To find which of 12 crystals of space group Cm that contain sulfur reaches a density of states near the Fermi level of 0.233 states/eV per atom (within 0.030 states/eV per atom), candidates were run one by one with PBEsol in VASP.

For each candidate, the mean nearest-neighbour distance is already known from earlier calculations:

```
candidate    mean nearest-neighbour distance (Å)
CoNiSnS4                                  2.2359
Cu2HgPbSeS3                               2.3605
Cu4HgSe2S3                                2.2714
BaAg2GeSe3S                               2.4893
CoNiPbS4                                  2.2392
IrTeS                                     2.4490
Cu5TeS4                                   2.2415
SbAsTe2S                                  2.7175
Zn3Sn2Se4S                                2.5523
Cd2Cu2SeS3                                2.3249
ScSbTe2S                                  2.7447
Ti2NiSe2S2                                2.3859
```

As earlier results for crystals of space group Cm that contain sulfur show, a larger mean nearest-neighbour distance usually means a lower density of states near the Fermi level. Candidates are chosen with this in mind. First up is CoNiSnS4, at 0.400 states/eV per atom. Too high. Moving to a larger mean nearest-neighbour distance, the next candidate is Cu2HgPbSeS3 (2.3605 Å), which gives 0.285 states/eV per atom. The next choice follows a straight line through the last two results, which reaches the target at a mean nearest-neighbour distance near 2.4168 Å. Nearest remaining is Ti2NiSe2S2 (2.3859 Å), with 0.381 states/eV per atom. The result for Ti2NiSe2S2 moved away from the target, against the rule of thumb, so mean nearest-neighbour distance is not all that counts. The search continues. With the result too high, the search moves to BaAg2GeSe3S, whose mean nearest-neighbour distance is 2.4893 Å, a larger value. It yields 0.010 states/eV per atom. A straight line through the last two results puts the target at a mean nearest-neighbour distance of about 2.4271 Å. Of the remaining candidates, IrTeS comes nearest (2.4490 Å), and it gives 0.252 states/eV per atom. That matches the target of 0.233 states/eV per atom, and the search ends after five runs.